Target: formation energy of KLaC2O6 (Pmn2_1) at −2.25 eV/atom ± 0.02 eV/atom. Variable: share of C replaced by Si. Method PBEsol, program VASP 6.6.1. Runs are available only at 0, 25, 50, 75 and 100 %.

The first calculation, at 75 %, gives −2.51 eV/atom.

Value too low. Probe at 100 % to find the direction: −2.61 eV/atom.

A line through the last two results gives about 10 %. Nearest setting is 0 %, result −2.24 eV/atom.

That meets the tolerance. No further runs needed.

Run list, in order of execution:

```
share replaced (%)  formation energy (eV/atom)
75                                       −2.51
100                                      −2.61
0                                        −2.24
```